## Which biaxial strain in the (001) plane gives the minimum direct gap we want for TiSi2O6 (C2)

This search looks for the biaxial strain in the (001) plane at which the minimum direct gap of TiSi2O6 (C2) hits 4.302 eV to within 0.007 eV, using PBEsol as implemented in GPAW. Calculations can be done at -1.6, -0.8, 0, +0.8 and +1.6 %, and at no other setting.

The first run, at 0 %, gives 4.343 eV. Too high, but one point says nothing about the direction. A second run at -1.6 % gives 4.419 eV.

A linear estimate from the last two runs points to about +0.86 %. We run at the closest available setting, +0.8 %, and get 4.306 eV. That meets the target of 4.302 eV within the tolerance, so no further runs are needed.

The table below collects every run mentioned so far, kept in the order it was carried out.

```
strain (%),minimum direct gap (eV)
0,4.343
-1.6,4.419
0.8,4.306
```